Finding the volume per atom that gives CsBr (zinc blende) the wanted pressure

At which volume per atom does the pressure of CsBr (zinc blende) reach 0.5 GPa, within 0.1 GPa? I ran PBE calculations in the unnamed plane-wave code to find out. Calculations were possible at 64.599, 66.661, 68.722, 70.783 and 72.846 Å³, and at no other settings.

Starting point 66.661 Å³, result 0.2 GPa. A smaller volume means a higher pressure. Given that the value is too low, 64.599 Å³ is the sensible next setting, and it gives 0.5 GPa. Close enough to the target of 0.5 GPa. Done after two runs.